The question addressed here is at which biaxial strain in the (001) plane the density of CdCu2Sn3O6 (P4mm) equals 6.589 g/cm³ to within 0.005 g/cm³. Calculations with PBE+D3(BJ) in VASP are used to answer it. The available runs are restricted to the settings -2.25, -1.5, -0.75 and 0 %.

A first calculation at 0 % gives 6.488 g/cm³. It is known that stretching a crystal usually lowers its density. With the present value too low, the appropriate next setting is -0.75 %, and it gives 6.520 g/cm³. A straight line through the last two runs reaches the target at about -2.37 %. The nearest available setting is -2.25 %, which gives 6.588 g/cm³. The result agrees with the target of 6.589 g/cm³ within the tolerance, so no further run is needed.

The runs described above are listed below in the order in which they were performed.

| strain (%) | density (g/cm³) |
|---|---|
| 0 | 6.488 |
| -0.75 | 6.520 |
| -2.25 | 6.588 |